Worked example: tuning the electron affinity of Ge (diamond) through the thickness of a hydrogen-capped film with (111) faces

Suppose we need Ge (diamond) with an electron affinity of 4.240 eV, within 0.005 eV. Which thickness of a hydrogen-capped film with (111) faces achieves this? Calculations with PBEsol in VASP will tell. Before these calculations, all structures were relaxed with a different method, PBE. Calculations are available only at the following settings: 6.7, 10, 13.3 and 16.6 Å.

A first calculation at 16.6 Å returns 4.274 eV. Here the first result is too high, and it came from an extreme setting. That leaves settings on one side only. Taking 10 Å next, we obtain 4.229 eV. With the target between the values for 10 Å and 16.6 Å, we choose 13.3 Å in between and find 4.242 eV. We have reached the target of 4.240 eV within the tolerance, so we stop.